Calculations with PBEsol in GPAW 26.7.0 are used to find the thickness of a film with (100) faces at which the ionisation energy of SiO2 (rutile) comes to 8.600 eV, allowing a deviation of 0.010 eV. Calculations can be performed only at the following settings: 4.2, 6.3, 8.4 and 10.5 Å.

Starting at 8.4 Å, one obtains 8.664 eV. Being too high, this value calls for a second run, since the direction of change cannot be inferred from one result. At 10.5 Å the value is 8.603 eV. This result agrees with the target of 8.600 eV within the tolerance, and the search ends after two runs.